Question: at which volume per atom does the pressure of Re (Pm-3m) reach 23.5 GPa, within 2.0 GPa? Calculations with BLYP in the unnamed plane-wave code are used to answer it. For this search, runs are limited to 16.493, 17.927, 18.644, 19.361 and 20.078 Å³.

Starting point: 20.078 Å³, with a result of -20.1 GPa. The current value is too low. Since a smaller volume means a higher pressure, the next run moves to 19.361 Å³, which gives -14.9 GPa. Continuing in the same direction, the next run is at 18.644 Å³. It gives -8.2 GPa. The direction was right, the step too short. A run at 17.927 Å³ gives 0.0 GPa. A straight line through the two latest results gives about 15.87 Å³. The nearest setting that can be used is 16.493 Å³. It gives 23.0 GPa. The run at 16.493 Å³ gives 23.0 GPa, which meets the target of 23.5 GPa. The search is complete after five runs.